Setting the in-plane stress of LaIr3 (R-3m) by varying the biaxial strain in the (0001) plane

At which biaxial strain in the (0001) plane does the in-plane stress of LaIr3 (R-3m) reach 2.0 GPa, within 0.4 GPa? Calculations with PET-MAD-S 1.6 in UPET answer this. Runs can only be done at -1.6, -0.8, +0.8 and +1.6 %. Nothing in between is available.

Starting at +1.6 %, the calculation returns 3.8 GPa.

So far the result is too high. It is known that more stretching needs more tensile stress. This points to +0.8 % as the next setting, and it gives 1.9 GPa.

The search ends at +0.8 %, where the value of 1.9 GPa meets the target of 2.0 GPa.